Using the unnamed code with PBE, the workflow calculates the formation energy of 10 crystals that contain gallium one by one until it finds a value of −1.694 eV/atom, within 0.060 eV/atom.

For all candidates the mean atomic mass is known in advance, as the following table shows.

\begin{tabular}{lrr}
\hline
candidate & structure & mean atomic mass (u) \\
\hline
AlGaInN3 & I4mm & 42.3 \\
Ga3AlAs4 & P-43m & 67.0 \\
Ga3InO6 & R-3 & 42.0 \\
Al2GaNi2Pt & Cmmm & 72.7 \\
La2Ga5In5Ni & I-4m2 & 96.9 \\
Ga5BiSb4 & I-4m2 & 104.5 \\
AlGaIn2Sb4 & P3m1 & 101.7 \\
Ti2GaCuO6 & P4/mmm & 32.5 \\
Ga3InAs4 & Cm & 78.0 \\
Ga4In2As3P3 & Cm & 68.9 \\
\hline
\end{tabular}

Earlier results for crystals that contain gallium indicate that a higher mean atomic mass mostly goes with a higher formation energy, and the workflow uses this to choose among the candidates. The first candidate is Al2GaNi2Pt, whose formation energy comes out as −0.605 eV/atom. Since the result lies above the target, a crystal with a lower mean atomic mass is taken next: Ti2GaCuO6, at 32.5 u, which gives −1.703 eV/atom. This crystal is therefore the one the search was looking for, and the search ends after two runs.